We look for the pressure that gives CdTe (zinc blende) a Debye temperature of 146.4 K, within 0.7 K, using PBEsol calculations in VASP 6.6.1. The available runs cover 0, 1.5, 3 and 4.5 GPa and nothing in between.

The first run, at 3 GPa, gives 151.3 K. To see which way the value moves after a first result that is too high, we add a run at 0 GPa and obtain 160.0 K. A linear estimate from the last two results points to about 4.7 GPa. We run the nearest available setting, 4.5 GPa, and get 146.4 K. This result falls inside the tolerance, and the search stops here.